The question here is which of 10 crystals of space group C2 has a band gap of 2.17 eV to within 0.20 eV. We calculate the band gap candidate by candidate with HSE06, using the unnamed code. The geometries used throughout were relaxed beforehand with PBE, a different method from the one used for the properties.

The table below gives the mean atomic mass of each candidate, which is known beforehand.

```
candidate   mean atomic mass (u)
CsMnAs2Te7                   112
InB3O6                        24
Fe3RuN                        57
V2MnCdO7                      35
B3BiO6                        34
ZnHg2Te3                     142
ScAlN2                        25
V2MnFeO7                      30
YSc4AlN6                      32
Nb2S5                         49
```

In earlier results for crystals of space group C2, candidates with a higher mean atomic mass mostly had a smaller band gap, so we let the mean atomic mass steer the search.

For Nb2S5, the first candidate, we obtain 1.17 eV. The result falls short of the target, which points to a lower mean atomic mass. We therefore take ScAlN2 (25 u) and obtain 2.14 eV. This is within the tolerance of the target value, so this crystal is the one we were looking for, found after two runs.